One candidate at a time, PBEsol calculations in Quantum ESPRESSO give the ionisation energy of 12 films that contain silicon, until one reaches 3.430 eV within 0.200 eV.

Earlier calculations give the band gap of each candidate, listed below.

```
candidate,crystal structure,film,band gap (eV)
Si3Sn(11-20),P3m1,"4.0 Å, H-capped",2.667
Sc2Si2O7(110),C2/m,5.1 Å,3.725
ZrSiO4(001),–,"8 Å, O at the surface",4.129
CdAg2SiTe4(100),I-42m,6.3 Å,1.472
SiGe(110),zinc blende,"11.8 Å, H-capped",0.881
TiSiO4(100),Pmn2_1,4.2 Å,0.566
Hf3SiO8(010),Cmmm,9.9 Å,2.191
GaSiO3(10-11),P-31m,10.1 Å,3.215
Cu2SiSeS2(010),Imm2,22.0 Å,0.317
Zr3Si3N6Cl2F4(010),–,"7 Å, Cl at the surface",2.745
LaSi(010),Pnma,4.0 Å,0.238
Si3GeSn2(010),Imm2,"8.3 Å, H-capped",0.638
```

The choice is guided by earlier results for films that contain silicon: where the band gap is larger, the ionisation energy is mostly higher as well.

ZrSiO4(001) comes first and gives 7.431 eV. The result is too high. Next is TiSiO4(100), whose band gap is smaller (0.566 eV), giving 6.605 eV. To lower the result, LaSi(010) is chosen for its smaller band gap of 0.238 eV. It gives 2.654 eV. The last two results, joined by a straight line, point to a band gap of about 0.302 eV. The nearest candidate left is Cu2SiSeS2(010) (0.317 eV), which gives 4.582 eV. Search outcome: none found. The rule guiding the search, together with the values obtained so far, points to a band gap from 0.238 eV to 0.317 eV. None of the remaining candidates lies in this interval. The nearest value, 2.654 eV, was obtained for LaSi(010).